The task is to find a pressure for LiInO (P4/mmm). At that pressure, the density should be 6.10 g/cm³, within 0.03 g/cm³. Calculations with PET-MAD-S 1.6 in UPET 0.3.1 answer this. The settings at which a calculation may be performed are restricted to 0, 2.5, 5, 7.5 and 10 GPa.

The first run is at 0 GPa. It gives 5.77 g/cm³. So far the result was too low. It is known that pressure raises the density. That pointed to 5 GPa as the next setting. The run gave 6.09 g/cm³. This result is within the tolerance. In total the search used two runs.